Searching crystals that contain oxygen for a target effective hole mass

We search 14 crystals that contain oxygen for one with an effective hole mass of 3.65 mₑ, within 0.10 mₑ. Each candidate is calculated in turn with SCAN+rVV10 in VASP.

The minimum direct gap of each candidate is known from previous calculations and is given in the table.

| candidate | minimum direct gap (eV) |
|---|---|
| GaBiSO6 (P312) | 2.74 |
| TeO2 (P4_12_12) | 3.35 |
| SrHfO3 (I4/mcm) | 4.66 |
| PdO2 (CdI2 type) | 1.76 |
| Al2CO (I-42d) | 2.70 |
| ZnO (wurtzite) | 1.14 |
| TaAgO3 (cubic perovskite) | 2.55 |
| SiO2 (I-42d) | 6.47 |
| ScTaSn2O6 (Fm-3m) | 2.18 |
| Al2CO (R-3m) | 1.20 |
| Mg2TiGeO6 (C2/m) | 2.84 |
| LaTaSn2O6 (Fm-3m) | 1.50 |
| GaBiSeO6 (P312) | 1.92 |
| Ba4CaO5 (I4/m) | 2.48 |

Earlier results for crystals that contain oxygen show that those with a larger minimum direct gap mostly have a larger effective hole mass. This guides the choice of candidates. For Ba4CaO5, the first candidate, the effective hole mass is 0.96 mₑ. Since the value is too low, we move to SiO2, which has a larger minimum direct gap (6.47 eV). The result is 3.68 mₑ. The search ends here, since this crystal is the one sought.